## The pressure needed for a set mean nearest-neighbour distance of NbP (I4_1md)

Runs with PET-OMAD-S in UPET are to find the pressure at which the mean nearest-neighbour distance of NbP (I4_1md) is 2.4933 Å, within 0.0020 Å. Settings other than 0, 3, 6 and 12 GPa cannot be run.

The first setting, 0 GPa, gives 2.5187 Å. Value too high. Because pressure usually brings the atoms closer together, the search moves to 6 GPa. Result: 2.4926 Å. The target of 2.4933 Å is met within tolerance, so the search stops here.